## Adjustment of pressure to set the elastic constant C44 of LaZn (CsCl type)

At which pressure does the elastic constant C44 of LaZn (CsCl type) come to 40 GPa, within 1 GPa? Runs with PBEsol in VASP 6.6.1 were made to find out. Runs were possible only at the following settings: 0, 2, 4 and 6 GPa.

The first run, at 2 GPa, gave 43 GPa.

The result exceeded the target, but a single run gave no direction. A second run at 4 GPa gave 47 GPa.

The last two runs, joined by a straight line, met the target near 0.5 GPa. The next run used 0 GPa, as near as was available, and gave 39 GPa.

This was within the tolerance, and the search ended after three runs.